The task is to find, among 9 films that contain niobium, a crystal with a surface energy of 2.505 J/m², within 0.070 J/m². Candidates are calculated one after another with r2SCAN+rVV10 in the unnamed code.

The mean nearest-neighbour distance of each candidate is known from earlier calculations and is listed in the following table.

\begin{tabular}{lrrr}
\hline
candidate & crystal structure & film & mean nearest-neighbour distance (Å) \\
\hline
Nb2Ni(100) & I4/mcm & 12.3 Å & 2.54 \\
Nb2Al3Cu(10-10) & P6\_3/mmc & 13.3 Å & 2.60 \\
Nb8In(110) & I4/mmm & 6.9 Å & 2.79 \\
NbNiO4(001) & P2/c & 9.9 Å & 1.86 \\
MgNb2S4(001) & Pnnm & 8.4 Å & 2.43 \\
LiNbO3(11-20) & R3c & 5.1 Å & 1.85 \\
NbAlO4(010) & Pbcn & 16.9 Å & 1.85 \\
NbWMo2(010) & Cmm2 & 9.1 Å & 2.69 \\
NbVO5(010) & Cm & 9.2 Å & 1.74 \\
\hline
\end{tabular}

The choice is guided by earlier results for films that contain niobium, which show that those with a larger mean nearest-neighbour distance mostly have a higher surface energy.

The search opens with Nb8In(110). Its surface energy is 2.869 J/m². Too high. We move to a smaller mean nearest-neighbour distance and take Nb2Al3Cu(10-10), whose mean nearest-neighbour distance is 2.60 Å. The result is 2.481 J/m². This agrees with the target of 2.505 J/m² within the tolerance, which identifies the crystal sought after two runs.